Using PBE in VASP 6.6.1, we calculate the maximum zone-centre phonon frequency without LO shift of 10 crystals of space group P4/mmm one by one until a value of 336.0 cm⁻¹, within 20.0 cm⁻¹, turns up.

We start from the bulk modulus of each candidate, known from earlier calculations:

```
candidate  bulk modulus (GPa)
Li2PbPN                    64
CsCdIBr2                   22
Ta3Al5                    141
CaTiTeO2                   88
Ba2TaAlO6                 154
HfAl2SnO6                 195
TiPbSO2                   117
MnAl                      131
CuAgCl2                    48
Ca2ZrPbO6                 137
```

For crystals of space group P4/mmm, earlier results show that the maximum zone-centre phonon frequency without LO shift is mostly higher where the bulk modulus is higher. We let this guide the search.

The calculation for TiPbSO2, our first candidate, gives a maximum zone-centre phonon frequency without LO shift of 373.7 cm⁻¹.

The value is above the target. A lower bulk modulus is therefore sought, and CaTiTeO2 (88 GPa) is calculated next, giving 355.7 cm⁻¹.

The search is complete: CaTiTeO2 gives 355.7 cm⁻¹, found in two runs.